Screening of crystals that contain carbon for a specified density of states near the Fermi level

The question is which of 10 crystals that contain carbon has a density of states near the Fermi level of 0.503 states/eV per atom, within 0.010 states/eV per atom. The density of states near the Fermi level is calculated with r2SCAN+rVV10 in VASP 6.6.1, one candidate at a time. All calculations start from geometries that had been relaxed with rev-vdW-DF2.

For all candidates, the mean atomic mass is known beforehand, as shown below.

| candidate | structure | mean atomic mass (u) |
|---|---|---|
| Sn3C2 | Imm2 | 76 |
| BeSnTeC | R3m | 67 |
| Ti2Ge2SnC | P3m1 | 62 |
| Si3Ge2SnC2 | R3m | 47 |
| Si3GePb2C4 | P3m1 | 62 |
| Si4Ge2SnC3 | R3m | 41 |
| Ta2Ge2SnC | P3m1 | 106 |
| Si2Ge2SnC | P3m1 | 55 |
| SiC | P3m1 | 20 |
| Si3Ge2PbC2 | R3m | 58 |

Earlier results for crystals that contain carbon show that those with a higher mean atomic mass mostly have a higher density of states near the Fermi level, and this trend guided the choice.

A calculation for Si3Ge2PbC2, the first candidate, yields 0.168 states/eV per atom. The result lies below the target, and the search moves to a higher mean atomic mass. For Ta2Ge2SnC (106 u) the calculation yields 0.508 states/eV per atom. Its result meets the target of 0.503 states/eV per atom within the tolerance, which identifies it as the crystal sought.